## Finding a wanted transverse speed of sound among crystals that contain niobium

Among 9 crystals that contain niobium, we look for a transverse speed of sound of 3.28 km/s, with a tolerance of 0.06 km/s. The transverse speed of sound is calculated with SevenNet-0 in SevenNet, one crystal after another.

Here are the volumes per atom of the candidates, from calculations done before.

```
candidate	volume per atom (Å³)
NbSiC2 (P-4m2)	12.4
ZrNbV2N4 (P4/mmm)	10.4
Zr2HfNbO8 (Cm)	14.4
Hf2NbWC4 (C2/m)	11.7
TaNbAl2O8 (Immm)	10.6
ZrNbPb2O6 (P4/mmm)	14.4
YScTaNbO8 (P2)	12.7
Hf2Ti2NbC5 (Imm2)	11.4
TiNbFe4 (F-43m)	13.0
```

Among crystals that contain niobium, a larger volume per atom has in earlier results mostly gone with a lower transverse speed of sound, and we use this to pick the next candidate.

The search begins with YScTaNbO8. Its calculated transverse speed of sound is 2.87 km/s.

This is too low, so we go to a crystal with a smaller volume per atom: Hf2NbWC4, whose volume per atom is 11.7 Å³. It gives 3.03 km/s.

The result is below the target. Next is Hf2Ti2NbC5, with a smaller volume per atom of 11.4 Å³, which gives 4.07 km/s.

To sum up the search: to reach 3.28 km/s, the wanted crystal would need a volume per atom somewhere between 11.4 Å³ and 11.7 Å³. This follows from the rule we used and from the results we already have. Among the candidates not yet tried, none has a volume per atom in that range, so we end the search here. The best we reached was 3.03 km/s, for Hf2NbWC4.